Among 14 crystals of two elements, we looked for a maximum zone-centre phonon frequency without LO shift of 1190.25 cm⁻¹ to within 10.00 cm⁻¹, calculating one candidate at a time with r2SCAN in VASP.

The mean nearest-neighbour distance of each candidate was already known from earlier calculations and is listed below.

| candidate | structure | mean nearest-neighbour distance (Å) |
|---|---|---|
| RuSb2 | Pnnm | 2.643 |
| InAu2 | I4/mmm | 2.819 |
| TaPd3 | Cu3Au type | 2.789 |
| CsO2 | I4/mmm | 1.878 |
| CaIn3 | Cu3Au type | 3.316 |
| SrBr2 | rutile | 3.053 |
| Al2Pt | P4/mmm | 2.571 |
| LaS | rock salt | 2.942 |
| MgAl | P4/mmm | 2.969 |
| AlIn3 | Cu3Au type | 3.242 |
| WAs2 | C2/m | 2.544 |
| Si2Ge | Imm2 | 2.369 |
| Cd2Pb | antifluorite | 3.046 |
| TaSi2 | I4/mmm | 2.675 |

Earlier results had shown that, for crystals of two elements, the mean nearest-neighbour distance and maximum zone-centre phonon frequency without LO shift mostly move in opposite directions, a larger mean nearest-neighbour distance going with a lower maximum zone-centre phonon frequency without LO shift. This informed the choice.

For Si2Ge, the first candidate, the result was 487.18 cm⁻¹. The result fell short of the target, so we went to CsO2, whose mean nearest-neighbour distance of 1.878 Å is smaller. It gave 1192.28 cm⁻¹. So this was the crystal in question, found after two runs.